## Finding the strain along [001] under uniaxial stress that gives W3MoO12 (I4mm) the wanted mean nearest-neighbour distance

The question is simple to state: what strain along [001] under uniaxial stress gives W3MoO12 (I4mm) a mean nearest-neighbour distance of 1.859 Å, to within 0.001 Å? Calculations with PET-OMat-S in UPET provide the answer. I can only run the calculation at the following settings: -0.8, 0, +0.8 and +1.6 %.

I start with a run at 0 % and obtain 1.869 Å. The value is too high. With only one run I cannot tell in which direction to move, so I try −0.8 % next and obtain 1.876 Å. A linear estimate based on the last two runs gives about +1.14 %. Since +0.8 % is the nearest setting available, I run it and find 1.863 Å. Fitting a straight line through the two latest runs, I estimate +1.29 %. At +1.6 %, the closest setting available, the value is 1.859 Å. This is within the tolerance, so the search ends here.

The following table gives all of these runs in the order in which I made them.

| strain (%) | mean nearest-neighbour distance (Å) |
|---|---|
| 0 | 1.869 |
| −0.8 | 1.876 |
| 0.8 | 1.863 |
| 1.6 | 1.859 |